Which of 12 crystals that contain lanthanum has a longitudinal speed of sound of 4.0 km/s, within 0.1 km/s? We calculate the longitudinal speed of sound with MACE-MPA-0 in MACE, one candidate at a time. Known in advance: the mean atomic mass of each candidate. Here it is:

```
candidate,structure,mean atomic mass (u)
LaTaPb2O6,C2/m,83.03
LaCd2SbO6,R-3,58.15
Sr2LaIrO6,R-3,60.24
LaYSc2O6,P-6m2,41.37
Ca2LaIrO6,R-3,50.73
La2Al4Ni3Ag3,Amm2,73.79
LaYSc2O6,P-3m1,41.37
LaNbSi2O8,I-4m2,34.66
LaScAs2O8,I-4m2,38.48
CaLa2MnO6,R-3,46.88
LaScAl2O6,P-3m1,33.38
La2Al4Ag3Au3,Amm2,108.36
```

We use a trend from earlier results. In crystals that contain lanthanum, the longitudinal speed of sound is mostly lower when the mean atomic mass is higher. We start with Ca2LaIrO6. The result is 5.6 km/s. The result is above the target. Next: a crystal with a higher mean atomic mass, namely LaTaPb2O6 (83.03 u). Result: 4.2 km/s. This is too high. So the next crystal should have a higher mean atomic mass. We take La2Al4Ag3Au3, with mean atomic mass 108.36 u. It gives 4.0 km/s. The result is within the tolerance of the target. We have found the crystal.